Which share of Sb replaced by As gives Al2Ga2InSb5 (Cm) a maximum zone-centre vibration frequency of 328.95 cm⁻¹, within 2.00 cm⁻¹? To find out, we ran SevenNet-l3i5 calculations in SevenNet at several settings. The available settings for this search are 20, 60, 80 and 100 %, so the answer has to be taken from these alone.

The initial setting is 60 %, and it gives 322.33 cm⁻¹.
This is too low, and a single run does not show which way to go. A second run at 20 % gives 301.41 cm⁻¹.
Based on a linear estimate through the last two runs, the target should lie at about 73 %. At 80 %, the nearest available setting, the result is 327.70 cm⁻¹.
This lies within the tolerance, which completes the search.